The task was to find the biaxial strain in the (001) plane that brought the volume per atom of TiZnPd2 (P4/mmm) to 14.67 Å³, within 0.03 Å³. Calculations were done with PBEsol in VASP 6.6.1. The available runs covered 0, +1, +2 and +3 % and no other settings.

At +1 %, the first result was 14.74 Å³. 0 % came next and gave 14.58 Å³. It was chosen because the value had been too high and stretching a crystal usually gives it more volume. The target of 14.67 Å³ fell between the results of two adjacent settings, 0 % and +1 %. Neither was within the tolerance, so the search found no setting. The closest result, 14.74 Å³, came from +1 %. A linear estimate placed the target near +0.6 %.